At which share of Te replaced by Se does the maximum zone-centre vibration frequency of MgCdTeS (P3m1) reach 320.5 cm⁻¹, within 0.6 cm⁻¹? You answer this with PBE calculations in VASP. You can run the calculation only at 0, 33.3, 66.7 and 100 %.

The search begins at 66.7 %, which gives 324.7 cm⁻¹. That is too high, and one run does not show which way to go, so the second run uses 33.3 %. It gives 329.2 cm⁻¹. A straight line through the last two runs reaches the target at about 98 %. The nearest available setting is 100 %, which gives 320.8 cm⁻¹. At 100 % the result, 320.8 cm⁻¹, lies within the tolerance. This takes three runs in total.